### Crystals of space group C2/m with a chosen formation energy

Here we look for a crystal among 10 crystals of space group C2/m with a formation energy of −2.465 eV/atom, within 0.080 eV/atom, calculating the formation energy with PBEsol in VASP 6.6.1 candidate by candidate.

Here are the candidates together with their mean nearest-neighbour distance, as found in earlier calculations.

```
candidate      mean nearest-neighbour distance (Å)
Li2YBiS4                                     2.703
Hf2Ti3NbN6                                   2.155
Ni2CuO3                                      1.990
Ti4CN3                                       2.106
Ga2Si2O7                                     1.689
TaNb2C3                                      2.219
TiNb2Al9                                     2.696
Ti3Al2Ga                                     2.780
ZrHfSi2Ge4O16                                1.871
TaMo5N6                                      2.156
```

The choice here is guided by earlier results for crystals of space group C2/m, where a larger mean nearest-neighbour distance has mostly come with a higher formation energy.

1. A first calculation for TaMo5N6 yields a formation energy of −0.726 eV/atom.
2. Since the result is above the target, a crystal with a smaller mean nearest-neighbour distance comes next. Ga2Si2O7, at 1.689 Å, gives −2.415 eV/atom.

This is the crystal that was being looked for, so the search ends here.